Formation energy of Pt2SiGe (Pmc2_1) as a function of share of Pt replaced by Pd

At which share of Pt replaced by Pd does the formation energy of Pt2SiGe (Pmc2_1) come to -0.598 eV/atom, within 0.002 eV/atom? Runs with PBEsol in VASP were made to find out. Only the settings 0, 25, 50, 75 and 100 % were available for the runs.

The first run, at 50 %, gave -0.592 eV/atom. Too high so far. One run alone could not show the direction, and a second was made at 0 %, with -0.608 eV/atom.

A linear estimate from the last two runs put the target at about 31 %. The run was made at 25 %, the nearest available, and gave -0.598 eV/atom. This was close enough to -0.598 eV/atom, and the search was closed after three runs.

A record of all runs, in the order in which they were performed, is given below.

```
share replaced (%)  formation energy (eV/atom)
50                                      -0.592
0                                       -0.608
25                                      -0.598
```